### Looking for the right change in volume per atom among point defects in crystals that contain carbon

Which of 16 point defects in crystals that contain carbon has a change in volume per atom of 1.72 %, within 0.30 %? Calculations with PBEsol in Quantum ESPRESSO, one candidate at a time, can find out.

The table below lists the distance to the site's neighbours of each candidate, taken from earlier calculations.

| candidate | crystal structure | defect | mean distance to neighbours (Å) |
|---|---|---|---|
| Ti8Al4CN3 | P-3m1 | 11.1% O | 2.09 |
| V2SiC | R-3m | 25% N | 1.97 |
| TiTaNb2C2 | P3m1 | V-doped, cell of 24 atoms | 2.05 |
| Hf4CN3 | R-3m | P-doped, cell of 32 atoms | 2.43 |
| HfTi2CN2 | P3m1 | 25% V | 2.11 |
| NbSiC2 | P3m1 | Y-doped, cell of 36 atoms | 2.31 |
| SiC | R3m | 20% N | 1.87 |
| Hf2Ta2VC5 | R3m | 20% N | 2.26 |
| CrW2MoC4 | Pmm2 | 25% Re | 2.17 |
| NiCO3 | R-3c | Au-doped, cell of 40 atoms | 2.27 |
| Ti5NbC3N3 | Cm | 16.7% Se | 2.42 |
| Si5C | P-6m2 | 3.33% B | 1.67 |
| Hf2Ti3C2N3 | Cm | 25% Si | 2.40 |
| TaVC2 | R-3m | 25% W | 2.15 |
| Ta3AlC2 | P6_3/mmc | 5.56% Zr | 2.24 |
| Nb2Mo2CN3 | P3m1 | 25% V | 2.11 |

Among point defects in crystals that contain carbon, a larger distance to the site's neighbours has mostly gone together with a larger change in volume per atom in earlier results, and that pattern guides the search. The search starts with Nb2Mo2CN3 with 25% V, which gives -2.60 %. Since the value is below the target, Ti5NbC3N3 with 16.7% Se follows, its distance to the site's neighbours of 2.42 Å being larger. It returns 6.27 %. Joining the last two results with a straight line points to a distance to the site's neighbours of roughly 2.26 Å. That makes Hf2Ta2VC5 with 20% N, with 2.26 Å, the next choice. It returns -1.00 %. The last two points suggest, along a straight line, a distance to the site's neighbours near 2.32 Å. Among those left, Y-doped NbSiC2 is closest at 2.31 Å, and its result is 1.95 %. This is the crystal the search was looking for, found after four runs.